Finding a target transverse speed of sound among crystals with the rock-salt structure that contain carbon

Question: which of these 9 crystals with the rock-salt structure that contain carbon reaches a transverse speed of sound of 2.464 km/s, within 0.080 km/s? We answer it with MACE-MPA-0 in MACE 0.3.16, one candidate per run.

For each candidate, the volume per atom is known from earlier work. Here are the values.

```
candidate  volume per atom (Å³)
TiC                       10.17
ThC                       19.06
NbC                       11.41
CrC                        8.11
HfC                       12.57
ScC                       12.84
VC                         8.98
TaC                       11.16
ZrC                       13.22
```

We use a trend from earlier results. In crystals with the rock-salt structure that contain carbon, a larger volume per atom usually comes with a lower transverse speed of sound.

The first candidate is ScC. The calculation gives 3.732 km/s. Too high. We move to a larger volume per atom and choose ThC, whose volume per atom is 19.06 Å³. The result is 2.467 km/s. This matches the target of 2.464 km/s. The search ends here.